### Search among films with (110) faces for a target ionisation energy

Our aim was to identify, among 12 films with (110) faces, a crystal with an ionisation energy of 4.81 eV to within 0.10 eV. Each candidate's ionisation energy was calculated in turn with PBEsol in the unnamed code.

Earlier calculations have already given the mean nearest-neighbour distance for every candidate, and these values are collected in the following table.

| candidate | crystal structure | film | mean nearest-neighbour distance (Å) |
|---|---|---|---|
| CdSiP2(110) | I-42d | 14.0 Å | 2.30 |
| SrCaTe2(110) | P4/mmm | 9.7 Å | 3.17 |
| BeO(110) | P4_2/mnm | 4.9 Å | 1.54 |
| SnSeS(110) | Imma | 8.0 Å | 2.56 |
| PaYO4(110) | I4_1/amd | 5.7 Å | 2.16 |
| CdGeAs2(110) | I-42d | 16.8 Å | 2.47 |
| LaNbO4(110) | C2/c | 4.9 Å | 1.92 |
| Ba4P2O(110) | Cmce | 16.2 Å | 2.78 |
| Mg3ZnO4(110) | – | 12 Å, Zn at the surface | 2.06 |
| CuI(110) | zinc blende | 6.3 Å | 2.53 |
| HgZnTe2(110) | I-42d | 11.1 Å | 2.64 |
| CuCl(110) | zinc blende | 11.2 Å | 2.23 |

For films with (110) faces, previous results indicate that the ionisation energy tends to be lower where the mean nearest-neighbour distance is larger, and the choice of the next candidate followed this trend.

The first candidate was CdGeAs2(110), whose ionisation energy came out as 4.94 eV. Since the value lay above the target, the next candidate was CuI(110), which has a larger mean nearest-neighbour distance of 2.53 Å, and its calculation returned 4.83 eV. The target of 4.81 eV is therefore met by CuI(110), with a value of 4.83 eV, and two runs were needed to find it.